Selecting from crystals that contain platinum by density

The search covers 9 crystals that contain platinum, with a density of 6.557 g/cm³, within 0.300 g/cm³, as the aim. One candidate at a time is calculated with PBE in VASP 6.6.1.

Each candidate's mean atomic mass, known beforehand, is given below.

| candidate | structure | mean atomic mass (u) |
|---|---|---|
| Pt2Te | I4/mcm | 172.6 |
| YPt2 | cubic Laves | 159.7 |
| In4PtSe | P4/mmm | 122.2 |
| Be4Pt2Os | P6/mmm | 88.1 |
| NiPtSi2 | P4mm | 77.5 |
| PtSi4Ge | P6/mmm | 63.3 |
| NiPt3Si4 | R3 | 94.5 |
| PtSiGe4 | I422 | 85.6 |
| CuPt2 | P6/mmm | 151.2 |

Since earlier results for crystals that contain platinum mostly pair a higher mean atomic mass with a higher density, the search is steered accordingly. The search starts with PtSiGe4, which gives 7.885 g/cm³. Since the result lies above the target, the next candidate should have a lower mean atomic mass. The choice is PtSi4Ge (63.3 u), giving 6.477 g/cm³. This is the crystal in question, and no further candidates need be examined.